Our question is at what biaxial strain in the (010) plane the volume per atom of H4C9N2O (C2/m) reaches 9.8 Å³, allowing a tolerance of 0.1 Å³. To answer it, we run calculations with PET-OMat-S+D3(BJ) in UPET 0.3.1. Only -2, -1, 0, +1 and +2 % are available as settings for the runs, and any answer must be chosen from among them.

The first run is made at 0 % and gives a value of 9.4 Å³.

Since the result so far is too low and since stretching a crystal usually gives it more volume, the sensible next step is +2 %. Running it gives 9.8 Å³.

The result lies within the tolerance, which means the search is finished. Reaching 9.8 Å³ took two runs.